The search covers 12 crystals of space group R3m that contain selenium, looking for an effective hole mass of 0.34 mₑ within 0.02 mₑ, and each candidate is calculated individually with r2SCAN+D3(BJ) in VASP 6.6.1. Here are the values of band gap for the candidates, all from earlier calculations:

```
candidate       band gap (eV)
Al2SeS                   1.64
GaIn3Se2S2               0.90
BiSbSe3                  0.38
InSbSe3                  0.66
Sc4Sb3AsTe4Se8           0.70
BiSb3Te5Se               0.30
BiSbTe2Se                0.35
HgSnSe2                  0.38
W4Se7S                   1.14
ScSbTeSe2                0.89
In8Se7S                  0.83
InSe                     0.82
```

Since earlier results for crystals of space group R3m that contain selenium show that a larger band gap mostly comes with a larger effective hole mass, that relation is used to decide which candidate to try.

1. The first candidate is Sc4Sb3AsTe4Se8, and its effective hole mass comes out at 0.27 mₑ.
2. Being too low, this calls for a candidate with a band gap that is larger. InSe, at 0.82 eV, gives 0.22 mₑ.
3. This is a step away from the target for InSe, which the rule of thumb did not predict, so the band gap is not the whole story. The search continues with the remaining candidates. As the result lies below the target, the search continues with GaIn3Se2S2, where the band gap is larger at 0.90 eV, and obtains 0.34 mₑ.

That matches the target of 0.34 mₑ, and the search ends after three runs.